### Screening crystals that contain cadmium for a given volume per atom

The aim is to find, among 14 crystals that contain cadmium, a crystal whose volume per atom is 14.417 Å³ to within 0.600 Å³. The volume per atom was computed with PET-OMAD-S in UPET, one candidate at a time.

Before the search, the mean atomic mass of each candidate was already available. It is listed below.

\begin{tabular}{lr}
\hline
candidate & mean atomic mass (u) \\
\hline
CdSO4 (Pmn2\_1) & 34.74 \\
Cd4SnSeS4 (I-4m2) & 77.56 \\
MgZnCdO3 (P3m1) & 41.68 \\
Zn4Cd4TeSe3S4 (Pm) & 75.24 \\
MgCdSn2S4 (Cmmm) & 62.80 \\
Al2CdTe4 (P-42m) & 96.68 \\
Cd4HgS5 (P3m1) & 81.05 \\
Zn3CdSeS3 (P3m1) & 60.46 \\
BaCd3F8 (Pm-3m) & 52.21 \\
Cd4SeS3 (Amm2) & 78.10 \\
Cd3Cu3P4 (P-42m) & 65.18 \\
BaCd2As2 (P-3m1) & 102.40 \\
MgZnCdS3 (P3m1) & 49.71 \\
Zn3Cd3HgSe7 (R3m) & 91.91 \\
\hline
\end{tabular}

In earlier results for crystals that contain cadmium, the mean atomic mass and the volume per atom mostly rise together, so that a higher mean atomic mass goes with a larger volume per atom. We use this to pick candidates. The search begins with CdSO4. Its volume per atom is 12.324 Å³. This is below the target, so we turned to MgZnCdO3, whose mean atomic mass of 41.68 u is higher. Its result is 13.166 Å³. Fitting a straight line to the last two results gives a mean atomic mass of about 51.99 u for the target. The next candidate is BaCd3F8 (52.21 u), the nearest one remaining, which gives 14.512 Å³. This crystal is the one we were looking for, and the search ends here.